# Finding the biaxial strain in the (111) plane that gives TiN (rock salt) a chosen mean nearest-neighbour distance

Using Quantum ESPRESSO with PBEsol, runs at several values of the biaxial strain in the (111) plane are made until the mean nearest-neighbour distance of TiN (rock salt) is within 0.0010 Å of 2.1167 Å. Runs are available only at the following settings: 0, +0.8, +1.6 and +2.4 %.

The first run, at 0 %, gives 2.1022 Å. The value so far is too low. Since stretching a crystal usually moves its atoms apart, the next setting to try is +1.6 %, and it gives 2.1171 Å. That falls within the tolerance, which completes the search in two runs. By interpolation between the runs, 2.1167 Å exactly corresponds to about +1.557 %.